**Matching a set volume per atom among crystals that contain cobalt**

Using PET-OMat-S in UPET 0.3.1, candidates from 11 crystals that contain cobalt are calculated in turn to find a volume per atom of 13.6 Å³, within 0.2 Å³. Each candidate is listed with its mean atomic mass, which is already known.

```
candidate  structure  mean atomic mass (u)
Co3SiGe         Cmcm                 55.50
TiAl3Co3W      P-4m2                 61.18
Co5Ni4Pt        P3m1                 72.45
ScHfCo2      Heusler                 85.33
Co2Ag         I4/mcm                 75.25
Ta8Co3Ni        P422                140.26
FeCo2Ni2      I4/mmm                 58.22
FeCo2Pt        P-6m2                 92.20
FeCoPdPt        Pmmm                104.07
HfCo4Mo        F-43m                 85.03
AlGa3Co4       Im-3m                 58.99
```

The choice follows earlier results for crystals that contain cobalt: those with a higher mean atomic mass mostly have a larger volume per atom as well.

First candidate: Co5Ni4Pt, with a volume per atom of 11.5 Å³.

To raise the result, the next crystal has a higher mean atomic mass: FeCoPdPt, at 104.07 u. Its calculation gives 13.6 Å³.

That matches the target of 13.6 Å³ within the tolerance. Search done after two runs.